Searching among crystals that contain nitrogen for a target effective hole mass

This section seeks, among 9 crystals that contain nitrogen, one whose effective hole mass is 0.466 mₑ within 0.010 mₑ. Each candidate is calculated in turn with PBEsol in FLEUR MaX-R8.1. From earlier calculations, the band gap is available for every candidate. These values appear in the table that follows.

| candidate | structure | band gap (eV) |
|---|---|---|
| Be2CdN2 | P-3m1 | 1.3 |
| Sc3GaN4 | C2/m | 0.5 |
| YAlInN3 | P3m1 | 1.5 |
| Sc4InN5 | R-3m | 0.4 |
| YScGaN3 | Imm2 | 0.9 |
| B2PN | I-42d | 2.2 |
| YSc3InN5 | R3m | 0.5 |
| Ga3AlN4 | P3m1 | 2.3 |
| ScGaInN3 | P3m1 | 1.6 |

As earlier results for crystals that contain nitrogen show, those with a larger band gap tend to have a larger effective hole mass, which serves as a guide in choosing candidates. First, YAlInN3 is calculated, giving an effective hole mass of 0.665 mₑ. The result is too high, so the next candidate should have a smaller band gap: Sc3GaN4, at 0.5 eV, which gives 0.461 mₑ. Here the tolerance is met, and this crystal is the one that was looked for.